The question is which of 12 films with (110) faces has an ionisation energy of 5.2 eV within 0.2 eV. To answer it, we calculate the ionisation energy with r2SCAN in GPAW, taking the candidates one by one. The following table summarises the band gap for all candidates, as obtained in earlier calculations.

```
candidate     crystal structure    film  band gap (eV)
SnO2(110)                rutile   6.8 Å            1.7
CdSnAs2(110)              I-42d   8.6 Å            0.9
SiO2(110)                 I-42d  10.6 Å            4.4
Li2Se(110)         antifluorite  12.8 Å            3.7
CsNa2Bi(110)            Heusler   5.7 Å            0.4
KCl(110)              CsCl type   7.9 Å            5.0
SrMgSe2(110)             P4/mmm   5.9 Å            2.1
HfSi2C3(110)             Cmc2_1  14.9 Å            0.7
Na2PtH6(110)              Fm-3m   5.1 Å            4.6
HfSnO4(110)              I4_1md   9.6 Å            3.0
K2SiF6(110)               Fm-3m   5.7 Å            7.9
SrSe(110)             rock salt   8.8 Å            2.4
```

Since earlier results for films with (110) faces mostly pair a larger band gap with a higher ionisation energy, we can use the band gap to steer the search among these candidates.

1. Beginning with Na2PtH6(110), we find an ionisation energy of 6.4 eV.
2. As the last result is too high, we pick HfSnO4(110), whose band gap of 3.0 eV is smaller, and find 8.2 eV.
3. Against the rule of thumb, the result for HfSnO4(110) moved away from the target, so the band gap alone does not settle the matter. We proceed with the next step. Since the result is too high, CsNa2Bi(110) comes next. Its band gap of 0.4 eV is smaller. The calculation gives 2.1 eV.
4. A straight line through the last two results puts the target at a band gap of about 1.7 eV. Of the crystals left, SnO2(110) comes nearest, with 1.7 eV, and it gives 8.1 eV.
5. If we draw a straight line through the last two results, the target falls at a band gap of roughly 1.1 eV. The closest remaining candidate is CdSnAs2(110), at 0.9 eV, which yields 5.2 eV.

This crystal thus meets the target of 5.2 eV within the tolerance, and the search is complete after five runs.